Which of the 13 films that contain germanium has a density of states near the Fermi level of 0.425 states/eV per atom, within 0.020 states/eV per atom? We calculate the density of states near the Fermi level of one candidate after another with PBE in VASP 6.6.1. From earlier calculations, the mean nearest-neighbour distance of each candidate is already known, and the values are listed below.

| candidate | crystal structure | film | mean nearest-neighbour distance (Å) |
|---|---|---|---|
| Cu4GeSb(001) | – | 12 Å, Ge at the surface | 2.56 |
| HfTiSi2Ge2(110) | F222 | 4.4 Å | 2.49 |
| NiPdGe2(010) | P2_1/m | 7.1 Å | 2.38 |
| TiPdGe(10-10) | P-62m | 15.4 Å | 2.57 |
| GeSnC2(11-20) | R3m | 6.8 Å | 1.77 |
| NiGe(001) | Pnma | 8.8 Å | 2.37 |
| MoSiGe(110) | I4mm | 9.3 Å | 2.57 |
| Ni2Ge3(10-10) | P-3m1 | 3.5 Å | 2.34 |
| Ce2Al2SiGe(010) | Imm2 | 4.2 Å | 2.65 |
| TiTaSiGe(100) | Pmmn | 3.6 Å | 2.58 |
| Ta3Si5Ge(001) | C2 | 13.3 Å | 2.57 |
| Ni4Si2GeSn(001) | – | 12 Å, Sn at the surface | 2.33 |
| Ni2SiGe(010) | Pmc2_1 | 17.2 Å | 2.31 |

Earlier results for films that contain germanium show that those with a larger mean nearest-neighbour distance mostly have a higher density of states near the Fermi level, and we use this to guide the choice of the next candidate.

1. The search starts with Ce2Al2SiGe(010), for which the result is 2.344 states/eV per atom.
2. The result is too high, so we pick GeSnC2(11-20), which has a smaller mean nearest-neighbour distance of 1.77 Å. Its calculation gives 0.188 states/eV per atom.
3. The value is too low. A larger mean nearest-neighbour distance should help, so we take Ni2SiGe(010), whose mean nearest-neighbour distance is 2.31 Å, and obtain 0.439 states/eV per atom.

We have therefore found the crystal in question and can stop here.